## Finding the share of Cl replaced by Br that gives SbAsI3Cl3 (single layer) a wanted lattice parameter a

We want to find the share of Cl replaced by Br at which SbAsI3Cl3 (single layer) attains a lattice parameter a of 7.48 Å, to within 0.01 Å. This is done with a series of calculations using PBE in VASP 6.6.1. A run is possible at each of 0, 33.3, 50, 83.3 and 100 %, and these are the only settings we can use.

The first run, at 0 %, gives 7.62 Å. An extreme setting was used for the first run, and the value it produced is too high. This leaves settings on one side only, and the natural next step is 33.3 %. That run gives 7.54 Å. The linear estimate based on the two most recent runs is about 58 %. Since 50 % is the nearest setting available, we calculate there and find 7.53 Å. The direction was correct but the step not large enough, so we continue to 83.3 %, which gives 7.49 Å. This meets the target of 7.48 Å within the tolerance, and so the search is finished.